### Finding the pressure at which Nb (bcc) attains a target Drude plasma energy

The question here is at which pressure the Drude plasma energy of Nb (bcc) reaches 10.01 eV, within 0.05 eV. I answered it with r2SCAN calculations in the unnamed code. Only a fixed set of settings could be run, namely 0, 5, 10, 15 and 20 GPa.

At 0 GPa, the first calculation yielded 9.29 eV. At the extreme setting used first, the result came out too low. This left settings on one side only, and the following run, at 10 GPa, gave 9.79 eV. A straight line through the last two runs reaches the target at about 14.4 GPa. The nearest available setting is 15 GPa, and it gave 10.03 eV. This is within the tolerance, so the search ended there after three runs.